Finding the biaxial strain in the (001) plane that sets the strain normal to the plane of Si3GeO8 (Cmmm)

This search looks for the biaxial strain in the (001) plane at which the strain normal to the plane of Si3GeO8 (Cmmm) comes to -0.476 %, within 0.090 %. Each run uses PET-OMAD-S+D3(BJ) in UPET. Only the values -1.6, -0.8, +0.8 and +1.6 % can be sampled in the calculations.

The search begins at -1.6 %, which gives 0.904 %.

The value is too high at this point. We moved to +0.8 %, since a crystal that is stretched in a plane usually gets thinner across it. The new value is -0.422 %.

This meets the target of -0.476 % within the tolerance. The search ends.